The pressure at which the change in volume per atom of Al2B2SbN3 (Amm2) reaches -8.2 %, within 0.4 %, is sought by calculations with LDA in CP2K. Runs are restricted to 2, 4, 6 and 8 GPa.

The first run, at 4 GPa, gives -4.7 %. The value exceeds the target. Since the direction is not known from a single run, a second run is made at 8 GPa, giving -9.0 %. The target lies between the results at 4 GPa and 8 GPa, so 6 GPa is run next. It gives -6.8 %. -8.2 % is bracketed by the results for 6 GPa and 8 GPa, two neighbouring settings, but neither result is within the tolerance, so no setting is found. The nearest result, -9.0 %, was obtained for 8 GPa. Interpolation along a straight line between the two gives about 7.3 GPa.